**Locating a wanted transverse speed of sound among crystals of space group Pmm2 that contain niobium**

Among 12 crystals of space group Pmm2 that contain niobium, one with a transverse speed of sound of 1.94 km/s within 0.06 km/s is the goal. We compute the transverse speed of sound candidate by candidate with PET-OMAD-S in UPET 0.3.1. The table below lists the mean atomic mass of each candidate, which is already known.

| candidate | mean atomic mass (u) |
|---|---|
| TaNbC2 | 74.5 |
| NbWSiGe | 94.4 |
| HfNb2MoAs4 | 95.0 |
| Ti3NbSi2Ge2 | 54.7 |
| TaNbW2C2N2 | 86.7 |
| MgHf2Nb | 118.5 |
| TiNbCu6 | 65.3 |
| Nb2AsP | 72.9 |
| TaNb3Sb4 | 118.3 |
| ZrNbSiGe | 71.2 |
| Ti2NbMoSi4 | 49.6 |
| YHf2Nb | 134.7 |

The choice follows a trend from earlier results for crystals of space group Pmm2 that contain niobium: those with a higher mean atomic mass mostly have a lower transverse speed of sound.

First in line is TaNb3Sb4, with a calculated transverse speed of sound of 2.59 km/s. The value lies above the target, and YHf2Nb, with a higher mean atomic mass of 134.7 u, comes next. The calculation yields 1.15 km/s. The last two results, joined by a straight line, reach the target at a mean atomic mass of about 125.7 u. Next comes MgHf2Nb, the closest left at 118.5 u, which gives 1.96 km/s. The search therefore ends with this crystal, after three runs.